The question was at which biaxial strain in the (0001) plane the volume per atom of Li2TaNbO6 (R-3) reaches 10.947 Å³, within 0.030 Å³. It was answered by calculations with PET-OMat-S in UPET 0.3.1. The settings at which runs are possible are limited to -2, -1, 0, +1 and +2 %.

At −1 %, the first run gave 10.815 Å³. So far the value is too low. The next setting, 0 %, was picked on the side indicated by the fact that stretching a crystal usually gives it more volume, and it gave 10.955 Å³. This agrees with the target of 10.947 Å³ within the tolerance. In total, two runs were made.